The target is a volume per atom of 14.84 Å³ for TiVP2 (Imm2), within 0.02 Å³. The setting to vary is the biaxial strain in the (010) plane. Each run uses PBE in GPAW 26.7.0. The choice of setting is limited to 0, +0.8, +1.6 and +2.4 %.

The first run is at 0 %. It gives 14.48 Å³.

The current value is too low. Physics tells us that stretching a crystal usually gives it more volume. This points to +0.8 %, which gives 14.60 Å³.

Draw a straight line through the last two results. It meets the target near +2.40 %. So the next run is at +2.4 %, which gives 14.85 Å³.

The result is close enough to 14.84 Å³. The search ends after three runs.

The table gives every run from above, in the order of calculation.

| strain (%) | volume per atom (Å³) |
|---|---|
| 0 | 14.48 |
| 0.8 | 14.60 |
| 2.4 | 14.85 |